**Steering the minimum optical phonon frequency of Sc2AlN3 (P-3m1) with the strain along [0001] under uniaxial stress**

This search looks for the strain along [0001] under uniaxial stress that gives Sc2AlN3 (P-3m1) a minimum optical phonon frequency of 177 cm⁻¹, within 1 cm⁻¹. Each run is a calculation with PBEsol in VASP. Runs were possible at a fixed set of values, namely -1.6, -0.8, 0, +0.8 and +1.6 %.

The first run, at 0 %, gives 186 cm⁻¹.

The result lies above the target. A second run, at -0.8 %, is needed to find the direction. It yields 190 cm⁻¹.

Drawing a straight line through the last two results points to about +1.80 %. The closest setting we can use is +1.6 %. It gives 177 cm⁻¹.

That is within the tolerance, so the search ends here.

The runs are gathered in the table that follows. Their order matches the order in which they were made.

\begin{tabular}{lr}
\hline
strain (\%) & min. optical phonon at Γ (cm⁻¹) \\
\hline
0 & 186 \\
-0.8 & 190 \\
1.6 & 177 \\
\hline
\end{tabular}